Setting the density of TaNbN (Cm) by variation of share of Nb replaced by V

For TaNbN (Cm), the share of Nb replaced by V was sought at which the density equalled 11.629 g/cm³ to within 0.020 g/cm³. The density was calculated with MACE-MPA-0 using MACE 0.3.16. Runs were possible only at the following settings: 0, 33.3, 66.7 and 100 %.

A first calculation was carried out at 100 % and gave 11.193 g/cm³. Because the opening run sat at an extreme of the range and its result fell short of the target, the search continued from the one side left open. Setting 33.3 % was tried next and yielded 11.480 g/cm³. The direction of the last step was correct, but the target had not yet been reached. A run at 0 % gave 11.642 g/cm³. This value satisfied the tolerance set for the target, and the search finished after three runs in total. Interpolating between the runs, the setting for precisely 11.629 g/cm³ was estimated at about 2.7 %.